Searching point defects in crystals that contain aluminium for a target maximum gap near the Fermi level

Target: a maximum gap near the Fermi level of 0.4 eV ± 0.1 eV, sought among 9 point defects in crystals that contain aluminium. Each candidate is a separate PBE calculation in GPAW 26.7.0.

Earlier calculations give the following values of distance to the site's neighbours for the candidates:

| candidate | crystal structure | defect | mean distance to neighbours (Å) |
|---|---|---|---|
| Al3InAs3P | R3m | S-doped, cell of 48 atoms | 2.4897 |
| Al2Ga3As5 | R3m | Sn-doped, cell of 30 atoms | 2.6877 |
| AlGaBAs3 | C222_1 | Si-doped, cell of 24 atoms | 2.3882 |
| Al2GaAs3 | P3m1 | In-doped, cell of 48 atoms | 2.6116 |
| AlCuS2 | I-42d | Ga-doped, cell of 32 atoms | 2.3297 |
| AlInCu2S4 | I-4 | Zn-doped, cell of 32 atoms | 2.3689 |
| Na2LiAlH6 | Fm-3m | Zn-doped, cell of 40 atoms | 1.9097 |
| GaAlAs2 | Cm | Mg-doped, cell of 24 atoms | 2.5719 |
| AlInP2 | R3m | Ge-doped, cell of 28 atoms | 2.4329 |

The choice was guided by earlier results for point defects in crystals that contain aluminium: where the distance to the site's neighbours is larger, the maximum gap near the Fermi level is mostly smaller.

First candidate: S-doped Al3InAs3P, 0.6 eV.

As the result exceeds the target, the next candidate has a larger distance to the site's neighbours. In-doped Al2GaAs3 (2.6116 Å) yields 0.8 eV.

The rule of thumb fails for In-doped Al2GaAs3: its result is further from the target than before. Distance to the site's neighbours therefore cannot be the only factor, and the search continues. With the result too high, the next choice is Sn-doped Al2Ga3As5, which has a larger distance to the site's neighbours (2.6877 Å). The calculation gives 0.3 eV.

That matches 0.4 eV closely enough, so the search stops after three runs.